At what biaxial strain in the (001) plane does MgZnO2 (Cmmm) get a maximum zone-centre phonon frequency without LO shift of 593.4 cm⁻¹, within 1.0 cm⁻¹? Calculations with PET-OMAD-S in UPET 0.3.1 answer that. As for the grid, it covers -1.6, -0.8, 0, +0.8 and +1.6 % and nothing in between, since no other settings could be run.

The first run, at 0 %, gives 584.1 cm⁻¹.

The result falls short, but one point can't tell which way to move. At −0.8 %, the second run gives 593.8 cm⁻¹.

At −0.8 %, with 593.8 cm⁻¹, the target of 593.4 cm⁻¹ is met. In total it took two runs.